Question: what biaxial strain in the (010) plane gives ZrO2 (P2_1/c) a volume per atom of 11.051 Å³, within 0.020 Å³? Runs at several settings with LDA in VASP 6.6.1 answer it. The available settings are -2.25, -1.5, -0.75 and 0 %. Runs at other values are not possible.

Run 1 is at 0 %. It gives 11.392 Å³. Current value: too high. Because stretching a crystal usually gives it more volume, the search moves toward -0.75 %. Result: 11.284 Å³. A linear estimate through the two latest runs points to about -2.37 %. Taking the nearest setting, -2.25 %, we obtain 11.062 Å³. The result falls within the tolerance. No further runs are needed.